# Dependence of the density of TiNbCrN3 (P3m1) on biaxial strain in the (0001) plane

The biaxial strain in the (0001) plane at which TiNbCrN3 (P3m1) attains a density of 6.685 g/cm³, within 0.008 g/cm³, is sought through calculations with PET-OMat-S in UPET. The computed data cover only the settings -3, -2, -1 and 0 %.

The first run, at −3 %, gives 6.807 g/cm³.

It is known that stretching a crystal usually lowers its density. As the value obtained so far is too high, −1 % is chosen next and yields 6.686 g/cm³. The target of 6.685 g/cm³ is thus met within the tolerance.